Using PBEsol in the unnamed plane-wave code, we calculated the volume per atom of one candidate at a time, looking among 14 crystals that contain palladium for a value of 14.64 Å³ within 0.10 Å³.

For every candidate, the mean atomic mass had been known beforehand. The table below gave it.

| candidate | structure | mean atomic mass (u) |
|---|---|---|
| MnFe2Ni12Pd | R-3m | 61.09 |
| Ta3PdSi4 | Pm | 95.20 |
| CrPd3Pt | Cm | 113.27 |
| Al2Pd9Ge | P4/mmm | 90.36 |
| GaNiPdAs | Pmn2_1 | 77.44 |
| Pd3Pt3SiGe2 | Pm | 119.76 |
| MnCoNiPd | Pmm2 | 69.75 |
| Ni5Pd3Si2Ge6 | Pm | 69.04 |
| VPdSi | P4/nmm | 61.82 |
| Ni4Pd4Si5Ge3 | Pm | 63.67 |
| MnFe2Pd8Pt | Pmm2 | 101.09 |
| PdRuSi2 | P4/mmm | 65.91 |
| FePdSn4 | I422 | 106.18 |
| CaPdBN | P4/nmm | 42.83 |

Earlier data on crystals that contain palladium showed a higher mean atomic mass mostly paired with a larger volume per atom. The next candidate was chosen with this in mind. Starting with Ni5Pd3Si2Ge6, we found a volume per atom of 13.86 Å³. Since the value was below the target, the search moved to a higher mean atomic mass with GaNiPdAs, at 77.44 u, which gave 14.62 Å³. The value was close enough to 14.64 Å³, and the search stopped with this crystal.